The aim here is to find the biaxial strain in the (010) plane at which the density of W2MoSi6 (C2/m) reaches 8.837 g/cm³, within 0.010 g/cm³. The calculations use r2SCAN in the unnamed code. Calculations were possible only at -1, -0.5, 0, +0.5 and +1 %.

The first run, at 0 %, gives 8.706 g/cm³. The value so far is too low. Since stretching a crystal usually lowers its density, the next setting should lie on the side that corrects this, so we try -1 %, which gives 8.837 g/cm³. That is close enough to the target of 8.837 g/cm³, and the search stops after two runs.